At what strain along the line at right angles to a shortest lattice vector under uniaxial stress does the minimum direct gap of InBiSe3 (single layer) reach 0.622 eV, within 0.009 eV? We answer this with LDA calculations in VASP. Before these calculations, the structures had been relaxed with PBE. Only a fixed set of settings can be run: 0, +1.2, +2.4 and +3.6 %.

First run: at 0 %, we get 0.567 eV.

The first run sat at one end of the settings, and the value was too low. There is nowhere to go but the other way. So the next run uses +2.4 %, which gives 0.681 eV.

A straight line through the last two runs reaches the target at about +1.2 %. The nearest available setting is +1.2 %. It gives 0.618 eV.

That is within the tolerance, so the search stops here.